The aim was to identify, among 8 crystals of three elements, a crystal whose maximum atomic spin moment is 3.19 μB to within 0.20 μB, with each candidate calculated in turn by PBE+U in VASP.

For each candidate, the table below gives the volume per atom obtained in earlier calculations.

<table>
<tr><th>candidate</th><th>structure</th><th>volume per atom (Å³)</th></tr>
<tr><td>GdAu2Sb2</td><td>P2_1/m</td><td>25.22</td></tr>
<tr><td>TaCoO4</td><td>I4_1md</td><td>11.16</td></tr>
<tr><td>Eu3Ga2Co6</td><td>Im-3m</td><td>17.04</td></tr>
<tr><td>V2Fe4O9</td><td>P2_1/c</td><td>11.68</td></tr>
<tr><td>Ca2MnF6</td><td>Cmce</td><td>13.29</td></tr>
<tr><td>Eu3TlAs3</td><td>Pnma</td><td>29.71</td></tr>
<tr><td>Gd3Ga4Cu4</td><td>Cm</td><td>19.21</td></tr>
<tr><td>TlNiO3</td><td>Pnma</td><td>11.29</td></tr>
</table>

For crystals of three elements, earlier results indicate that the maximum atomic spin moment is mostly larger where the volume per atom is larger. We use this to guide the choice. We began with Eu3TlAs3, whose maximum atomic spin moment comes out as 6.73 μB. Being too high, this led us to a candidate with a smaller volume per atom, namely Eu3Ga2Co6 (17.04 Å³), for which the calculation gives 6.80 μB. This result for Eu3Ga2Co6 goes against the rule of thumb, moving away from the target, and so the volume per atom cannot be all that matters. With the result above the target, we turned to TaCoO4, whose volume per atom of 11.16 Å³ is smaller, and found 3.06 μB. This matches the target of 3.19 μB within the tolerance, so this crystal is the one in question.